We want the pressure at which the mean nearest-neighbour distance of Zr2TiGeO8 (Cm) reaches 1.8745 Å, within 0.0020 Å. Rigid-ion Morse calculations in LAMMPS answer this. The runs exist for 0, 5, 10, 15 and 20 GPa, and for no other settings.

At 0 GPa the calculation gives 1.8992 Å. Here pressure usually brings the atoms closer together. Our result is too high, so 5 GPa is the sensible next step. It yields 1.8863 Å. Fit a straight line to the last two points. It predicts the target at about 9.6 GPa. At 10 GPa, the nearest setting, we obtain 1.8749 Å. The result is within the tolerance, so no further run is needed.